### Choosing the biaxial strain in the (001) plane that gives KMgH3 (cubic perovskite) a target mean nearest-neighbour distance

The task in this exercise is to find the biaxial strain in the (001) plane that brings the mean nearest-neighbour distance of KMgH3 (cubic perovskite) to 2.146 Å, to within 0.001 Å, using r2SCAN as implemented in VASP 6.6.1. Calculations are available only at the following settings: -0.75, 0, +0.75 and +1.5 %.

At 0 %, the first result is 2.158 Å.

Recall that stretching a crystal usually moves its atoms apart. The value so far being too high, the next run takes -0.75 %, and the result is 2.146 Å.

We have reached the target of 2.146 Å within the tolerance, so we stop.